### Finding the biaxial strain in the (0001) plane at which BiFeO3 (R3c) has the desired mean nearest-neighbour distance

For BiFeO3 (R3c), the biaxial strain in the (0001) plane is sought at which the mean nearest-neighbour distance equals 2.0802 Å to within 0.0008 Å. The calculations use MACE-MPA-0 in MACE 0.3.16. Only the settings 0, +1, +2 and +3 % are available for runs.

The initial run at 0 % gives a value of 2.0633 Å. It is known that stretching a crystal usually moves its atoms apart. With the current value too low, this points to +2 % as the next setting, which gives 2.0748 Å.

A linear estimate through the two latest runs gives about +2.9 %. The run at the nearest setting, +3 %, yields 2.0798 Å. The result lies within the tolerance of the target value, so the search is complete after three runs.